## Which of the crystals that contain lead meets a target band gap

This search looks for a band gap of 0.78 eV, within 0.07 eV, among 9 crystals that contain lead, calculating one candidate at a time with r2SCAN in VASP.

Earlier calculations provide these formation energies for the candidates:

| candidate | formation energy (eV/atom) |
|---|---|
| Ti2SnPbO6 (Amm2) | -2.5279 |
| Al2SnPbO6 (R32) | -2.2294 |
| SrMg2Pb (P4/mmm) | -0.1109 |
| TlPbBr3 (R-3c) | -1.1200 |
| ScPb2BiO6 (Pmm2) | -1.7685 |
| Al2PbC2 (P-3m1) | 0.2690 |
| Pb2TeSe (R-3m) | -0.5894 |
| Si3GeSn3Pb2C3 (Cm) | 0.5525 |
| CdSn2PbS4 (P4/mmm) | -0.5081 |

For crystals that contain lead, earlier results show formation energy and band gap mostly moving in opposite directions. A higher formation energy therefore points to a smaller band gap.

For SrMg2Pb, the first candidate, the band gap comes out as 0.00 eV. A lower formation energy should raise the result, so TlPbBr3 (-1.1200 eV/atom) follows and gives 2.74 eV. A straight line through the last two results puts the target at a formation energy of about -0.3982 eV/atom. Of the remaining candidates, CdSn2PbS4 comes nearest, at -0.5081 eV/atom, and gives 0.00 eV. By a linear estimate from the last two results, the target lies near a formation energy of -0.6823 eV/atom. The closest candidate left is Pb2TeSe (-0.5894 eV/atom), which yields 0.89 eV. After four runs, the search stops without a result. The results and the search rule place the wanted formation energy between -0.5894 eV/atom and -0.5081 eV/atom. None of the untried candidates lies in this interval. The nearest value came from Pb2TeSe: 0.89 eV.